The question addressed here is which biaxial strain in the (001) plane gives AlN (rock salt) a volume per atom of 8.036 Å³, with a tolerance of 0.020 Å³. The answer is obtained from r2SCAN+D3(BJ)-ATM calculations in the unnamed code. Calculations are available only at the following settings: -3.6, -2.4, -1.2 and 0 %.

The search begins at -3.6 %, where the result is 7.820 Å³. The present value is too low. As stretching a crystal usually gives it more volume, the appropriate next setting is -2.4 %. The calculation at this setting gives 7.931 Å³. Fitting a straight line to the two most recent runs gives an estimate of about -1.3 %. The nearest setting that can be used is -1.2 %, where the result is 8.047 Å³. This is sufficiently close to 8.036 Å³, and the search concludes at this point.